Target volume per atom for Cu3SbS4 (I-42m): search over pressure

Using the unnamed code with PBEsol, we vary the pressure for Cu3SbS4 (I-42m) until its volume per atom comes to 17.248 Å³, within 0.100 Å³. Only the settings 0, 4, 8 and 12 GPa can be computed, and the search is restricted to them.

The first run, at 0 GPa, gives 18.948 Å³. So far the result is too high. It is known that pressure lowers the volume per atom. This points to 8 GPa as the next setting, which yields 17.476 Å³. The value moved toward the target without reaching it. At 12 GPa, further on, the result is 16.931 Å³. The search ends without a match. Settings 8 GPa and 12 GPa are neighbours, and their results enclose 17.248 Å³, yet both fall outside the tolerance. Closest is 8 GPa at 17.476 Å³. Linear interpolation puts the target near 9.7 GPa.